## Hf2TiMoN4 (P4mm): steering its density with the pressure

We look for the pressure that gives Hf2TiMoN4 (P4mm) a density of 11.191 g/cm³, within 0.030 g/cm³, using PET-OMAD-S calculations in UPET. The available runs cover 0, 3, 6 and 9 GPa and nothing in between.

The search opens at 9 GPa, where the result is 11.267 g/cm³. So far the result is too high, and pressure raises the density. That points the search toward 6 GPa, where the value becomes 11.136 g/cm³. None of the settings works. The target of 11.191 g/cm³ lies between the values from 6 GPa and 9 GPa, adjacent settings that both fall outside the tolerance. Of these, 6 GPa is closer, with 11.136 g/cm³. Interpolating linearly, the target corresponds to about 7.3 GPa.